Co3Ni3Cu2 (R-3m): finding the right pressure for a target volume per atom

Take Co3Ni3Cu2 (R-3m). Which pressure gives it a volume per atom of 10.6 Å³, to within 0.1 Å³? We'll find out by running PET-OMat-S in UPET. Runs are possible at 0, 5, 10 and 20 GPa. That's the full list.

Let's begin at 0 GPa. We get 11.1 Å³.
Right now we are too high. Here is the physics: pressure lowers the volume per atom. That points to 10 GPa. The result is 10.6 Å³.
That is inside the tolerance. We end the search after two runs.